**Finding the right biaxial strain in the (001) plane for a chosen density in CdSe (zinc blende)**

The goal is a density of 5.666 g/cm³ for CdSe (zinc blende), give or take 0.004 g/cm³. The question is what biaxial strain in the (001) plane gets there. We use PBEsol calculations in Quantum ESPRESSO 7.5 to find out. Runs were possible at a fixed set of settings only. These were -1, 0, +1 and +2 %.

We start at 0 %. The result is 5.629 g/cm³. It is known that stretching a crystal usually lowers its density. With the value too low, the search turns to -1 %. The result there is 5.663 g/cm³. This is close enough to the target of 5.666 g/cm³. The search stops after two runs.